**Mean nearest-neighbour distance across crystals of space group R3m**

We look for a crystal among 11 crystals of space group R3m with a mean nearest-neighbour distance of 2.526 Å. A deviation of up to 0.040 Å is accepted. Each candidate is calculated separately with GPAW at the PBEsol level.

For all candidates, the mean atomic mass is known in advance:

| candidate | mean atomic mass (u) |
|---|---|
| VGaC2 | 36 |
| V2Ga2CoRe3 | 107 |
| CoNiMoSi3 | 50 |
| GaCuTe2 | 97 |
| AlGa3SbAsP2 | 62 |
| Zr2Co2SbP | 76 |
| LaLuB6C6 | 32 |
| Cs2TeI3Br3 | 113 |
| YInTeSe | 103 |
| Al8C4S3O | 24 |
| CuPtSeO | 88 |

Earlier results for crystals of space group R3m show a trend. Those with a higher mean atomic mass mostly have a larger mean nearest-neighbour distance. We use this to guide the choice.

1. First up is Cs2TeI3Br3, with a mean nearest-neighbour distance of 3.063 Å.
2. Above target. The next choice is Zr2Co2SbP, with a lower mean atomic mass of 76 u. Its result is 2.437 Å.
3. The last two results suggest, by a straight line, a mean atomic mass of about 81 u. Among those left, CuPtSeO is nearest with 88 u. It yields 2.074 Å.
4. The rule of thumb fails for CuPtSeO. Its result moved away from the target, so the mean atomic mass is not the whole story. Since the value is too low, we look for a higher mean atomic mass. YInTeSe has 103 u. It gives 3.003 Å.
5. Drawing a straight line through the last two results gives a mean atomic mass of about 95 u. We pick GaCuTe2, whose mean atomic mass of 97 u is closest. It gives 2.547 Å.

This crystal meets the target of 2.526 Å within the tolerance. We stop here, after five runs.